Among 10 crystals of space group Cmmm that contain chlorine, we look for one with a maximum zone-centre phonon frequency without LO shift of 183 cm⁻¹ ± 4 cm⁻¹. Candidates are calculated one by one with PET-OMAD-S in UPET.

The table lists the mean nearest-neighbour distance of each candidate, taken from earlier calculations.

| candidate | mean nearest-neighbour distance (Å) |
|---|---|
| Li4BrCl3 | 2.556 |
| TlBiCl4 | 2.758 |
| Cs2Sn2BrCl5 | 2.963 |
| Rb6BrCl5 | 3.376 |
| K6ICl5 | 3.121 |
| Cs2Ca2BrCl5 | 2.905 |
| CsAsCl4 | 2.617 |
| Cs2Ba2BrCl5 | 3.088 |
| Cs2Ge2BrCl5 | 2.830 |
| K6BrCl5 | 3.244 |

Earlier results for crystals of space group Cmmm that contain chlorine show that those with a larger mean nearest-neighbour distance mostly have a lower maximum zone-centre phonon frequency without LO shift. This guides the choice.

1. The first calculation, for Cs2Ge2BrCl5, gives a maximum zone-centre phonon frequency without LO shift of 226 cm⁻¹.
2. The result lies above the target. A crystal with a larger mean nearest-neighbour distance comes next, Cs2Sn2BrCl5 (2.963 Å), and gives 232 cm⁻¹.
3. Cs2Sn2BrCl5 goes against the rule of thumb, since its result lies further from the target. The mean nearest-neighbour distance alone does not decide the outcome. Since the value exceeds the target, we pick K6ICl5, with a larger mean nearest-neighbour distance of 3.121 Å. Its result is 184 cm⁻¹.

This crystal is the one that was looked for, so the search ends after three runs.